Which of 15 crystals that contain magnesium has a volume per atom of 10.20 Å³, within 0.90 Å³? We calculate the volume per atom candidate by candidate with PBE in ABINIT 10.8.3.

The candidates and their known mean atomic mass are:

| candidate | mean atomic mass (u) |
|---|---|
| MgCO3 (R-3c) | 16.86 |
| MgTaO3 (cubic perovskite) | 50.65 |
| CaMgS2 (R-3m) | 32.13 |
| MgCd2Te3 (P6_3mc) | 105.32 |
| MgZnS2 (P-4m2) | 38.45 |
| MgZnSe2 (P3m1) | 61.91 |
| Mg2AsI (R3m) | 62.61 |
| CaMgGe2O6 (R-3) | 30.56 |
| Mg3Sb2 (Pn-3m) | 63.29 |
| MgTl2C2 (P-3m1) | 91.42 |
| Mg3AsH3 (Pm-3m) | 21.55 |
| MgNbO3 (cubic perovskite) | 33.04 |
| MgH2 (Pnma) | 8.77 |
| Mg3ZnO4 (P4/mmm) | 25.29 |
| CaMg3F8 (Pm-3m) | 22.08 |

For crystals that contain magnesium, earlier results link a higher mean atomic mass with a larger volume per atom in most cases. The next choice relies on this.

We begin with CaMgS2 and find 20.50 Å³. To lower the result, we pick MgH2, whose mean atomic mass is lower at 8.77 u. The calculation gives 8.33 Å³. Drawing a straight line through the last two results, we expect the target at a mean atomic mass of about 12.36 u. The nearest candidate left is MgCO3 (16.86 u), which yields 9.63 Å³. This crystal matches the target of 10.20 Å³, and the search stops after three runs.